**Which of the crystals of space group P4mm reaches the wanted degree of spin polarisation near the Fermi level?**

We calculate the degree of spin polarisation near the Fermi level of 12 crystals of space group P4mm one by one with WC in FLEUR until one reaches 24 % within 2 %. A relaxation with PBE provides the crystal structures for these calculations.

The following table gives the known mean atomic mass for each candidate.

\begin{tabular}{lr}
\hline
candidate & mean atomic mass (u) \\
\hline
FeNiPtMo & 101 \\
Sc2V2SiGe & 49 \\
MnFeCo3Ni3 & 58 \\
TaFeNiPt & 123 \\
CoNiPdPt & 105 \\
MnFeCo3Pd3 & 76 \\
FeNiPtW & 123 \\
MnCoNiPt & 92 \\
MnFeCo3Pt3 & 109 \\
CrFeNiPt & 90 \\
TiCoNiCu & 57 \\
CoNiCuPt & 94 \\
\hline
\end{tabular}

Earlier results for crystals of space group P4mm show that those with a higher mean atomic mass mostly have a higher degree of spin polarisation near the Fermi level, and this guides the choice.

1. For Sc2V2SiGe, the first candidate, we get 4 %.
2. To bring the value up, we take MnFeCo3Pd3, a crystal with a higher mean atomic mass of 76 u. The result is 62 %.
3. The linear estimate through the last two points is a mean atomic mass of 58 u. The nearest candidate still open is MnFeCo3Ni3, with 58 u. The result is 21 %.

The search ends without a match. The results so far and the rule that guides the search place the wanted crystal at a mean atomic mass between 58 u and 76 u, but none of the untried candidates falls in that range. The closest result is that of MnFeCo3Ni3, at 21 %.